We seek the share of Zn replaced by Ag at which Zn (hcp) has a lattice parameter a of 2.7231 Å, to within 0.0090 Å. The lattice parameter a is calculated with r2SCAN using VASP 6.6.1. Consider only 12.5, 62.5, 75 and 100 %, since runs at any other setting are not possible here.

A first calculation at 100 % gives 2.9044 Å.
The first value is too high, and it was obtained at an end of the range. Only one direction is left. Setting 75 % gives 2.8611 Å.
The last step went the right way but not far enough. The next run is at 62.5 %, further on, and gives 2.8115 Å.
The value moved toward the target but did not reach it, so we continue to 12.5 %. The result is 2.7280 Å.
This meets the target of 2.7231 Å within the tolerance. The search ends after four runs.